The aim of this numerical experiment is to find, among 10 point defects in crystals that contain indium, one whose substitution energy is 0.62 eV within 0.10 eV. The substitution energy is calculated with PBE in the unnamed code, one candidate at a time. The following table lists the change in volume per atom of each candidate, as known from earlier calculations.

```
candidate	crystal structure	defect	change in volume (%)
GaInAsP	I2_12_12_1	Se-doped, cell of 32 atoms	1.3
Sc3In2N5	C2/m	Pb-doped, cell of 30 atoms	2.0
Sc2GaInO6	Cm	Cl-doped, cell of 30 atoms	7.9
AlGa2In2Sb5	R3m	Ge-doped, cell of 40 atoms	0.6
YSc2In2N5	R3m	Ti-doped, cell of 40 atoms	-1.9
In2PO5	P-1	F-doped, cell of 32 atoms	6.0
InN	wurtzite	O-doped, cell of 36 atoms	0.6
YAlInN3	P3m1	Ti-doped, cell of 54 atoms	0.3
In2AsP	P-4m2	S-doped, cell of 32 atoms	0.4
Ga4In2Sb5P	Pm	Ge-doped, cell of 24 atoms	-2.1
```

For point defects in crystals that contain indium, earlier results indicate that a larger change in volume per atom mostly comes with a higher substitution energy, so the next candidate is picked accordingly.

For Pb-doped Sc3In2N5, with which the search opens, the result is 2.36 eV.

This is too high, so the next candidate should have a smaller change in volume per atom. We choose Ti-doped YSc2In2N5, whose change in volume per atom is −1.9 %, and obtain 0.68 eV.

Since the value falls inside the tolerance, the search ends here with this crystal as the one sought.